This memo describes a search for the share of Bi replaced by Sb at which PtBi2 (Pa-3) has a lattice parameter a of 6.609 Å, within 0.010 Å. Each run is a calculation with r2SCAN in the unnamed code. Calculations can be run only at the following settings: 0, 12.5, 62.5, 87.5 and 100 %.

At 87.5 %, the first calculation gives 6.537 Å. The result is too low. To see which way to move, a second run is made at 100 %, giving 6.504 Å. A straight line through the last two runs reaches the target at about 60 %. The nearest available setting is 62.5 %, which gives 6.605 Å. This is within the tolerance, so the search ends here after three runs.